# Finding a target band gap among crystals that contain gallium

PBEsol+D3 calculations in GPAW are used to find, among 11 crystals that contain gallium, one with a band gap of 0.29 eV. A result within 0.05 eV counts as a match. Candidates are calculated one by one. The crystal structures had been relaxed with PBEsol before these calculations. The mean atomic mass is available for all candidates before the search. The list follows.

```
candidate       structure  mean atomic mass (u)
GaInAsP                Pm                    73
Ga3InP4             P-4m2                    56
GaTlAsP            P222_1                    95
Al5GaAs3P3             Cm                    44
Ga3AsP2              Imm2                    58
AlGaS3               C2/m                    39
Al2Ga6As7N           P3m1                    63
Al2Ga4As3P3            P1                    54
GaAuTeSe             P4mm                   118
Ga3AsP2              P3m1                    58
Ga2Au        antifluorite                   112
```

Earlier results for crystals that contain gallium show that a higher mean atomic mass mostly goes with a smaller band gap. This guides the choice of candidates.

1. The first run is for AlGaS3. Its band gap is 0.76 eV.
2. Too high. Ga3AsP2 (Imm2) is chosen next for its higher mean atomic mass of 58 u. The result is 1.35 eV.
3. The result for Ga3AsP2 (Imm2) moved away from the target, against the rule of thumb. The mean atomic mass is not all that counts. With the value too high, GaTlAsP comes next for its higher mean atomic mass of 95 u, and it gives 0.00 eV.
4. Below the target. The search turns to GaInAsP, whose mean atomic mass is 73 u, a lower value. Its result is 0.29 eV.

The crystal meets the target. No further candidates are needed.